We look for the biaxial strain in the (001) plane that brings the density of Ga2TeS2 (I4_1md) to 4.38 g/cm³ within 0.01 g/cm³, using PBEsol in VASP. Runs are possible at 0, +0.8, +1.6 and +2.4 %, and at no other setting.

At +1.6 %, the first calculation yields 4.28 g/cm³. The current result is too low. We use the fact that stretching a crystal usually lowers its density and choose 0 % as the next setting. This run gives 4.38 g/cm³. This meets the target: at 0 %, the value is 4.38 g/cm³, close enough to 4.38 g/cm³ after two runs.